**Finding the biaxial strain in the (111) plane at which CdS (zinc blende) reaches a set mean nearest-neighbour distance**

This search varies the biaxial strain in the (111) plane for CdS (zinc blende). The target mean nearest-neighbour distance is 2.486 Å, within 0.001 Å. Each run is a calculation with LDA in SIESTA 5.4.2. Calculations can be done at -2.25, -1.5, -0.75 and 0 % and at no other setting.

The search starts at 0 %. The result is 2.499 Å. The value is too high. We know that stretching a crystal usually moves its atoms apart. So we move to -1.5 %. The result is 2.486 Å. This is within the tolerance. The search ends.